## Bi4Se3S3 (single layer): finding the share of Bi replaced by Sb that gives the wanted film height

This page records a search for the share of Bi replaced by Sb that brings the film height of Bi4Se3S3 (single layer) to 11.22 Å (tolerance 0.01 Å), using rVV10 in the unnamed plane-wave code. Runs are possible at 0, 37.5, 62.5, 87.5 and 100 % and at no other settings.

First run: 100 %, result 10.99 Å. The next run uses 62.5 % and gives 11.07 Å. I chose it because the first run, made at the extreme setting, gave a result that was too low, so only settings on one side were left. That step went the right way but not far enough, so I went further, to 37.5 %. It gives 11.10 Å. Not far enough yet, so the next run is further along at 0 %, which gives 11.22 Å. That is within the tolerance, so the search ends here.